## Search for the share of O replaced by S that sets the formation energy of Zn3CdO4 (Amm2)

We determine, with PBEsol calculations in the unnamed plane-wave code, the share of O replaced by S that brings the formation energy of Zn3CdO4 (Amm2) to -1.1333 eV/atom within 0.0300 eV/atom. The available settings are limited to 0, 25, 50, 75 and 100 %.

The search begins at 75 %, with a result of -0.7674 eV/atom. The value is above the target. Since a single run gives no direction, a second run follows at 100 %, with -0.7200 eV/atom.

Reversing the direction, the next run at 50 % gives -1.0024 eV/atom. Drawing a straight line through the last two results gives about 27 % for the target. We use 25 %, the nearest available setting, and obtain -1.1220 eV/atom. This meets the target of -1.1333 eV/atom within the tolerance, and no further runs are needed.

The complete sequence of runs described above is given in the following table.

```
share replaced (%)  formation energy (eV/atom)
75                                     -0.7674
100                                    -0.7200
50                                     -1.0024
25                                     -1.1220
```